Calculations with MACE-MPA-0 in MACE 0.3.16 are used to find the pressure at which the volume per atom of SnAs (rock salt) comes to 22.7 Å³, within 0.1 Å³. The available runs cover 0, 1, 2, 3 and 4 GPa and nothing in between.

Starting from 0 GPa, the calculation gives 23.9 Å³.

It is known that pressure lowers the volume per atom. With the current value too high, the search moves to 1 GPa and obtains 23.6 Å³.

Drawing a straight line through the last two points puts the target near 4.0 GPa. The closest setting we can use is 4 GPa, and it yields 22.7 Å³.

The value meets the target of 22.7 Å³ within the tolerance. The search is complete after three runs.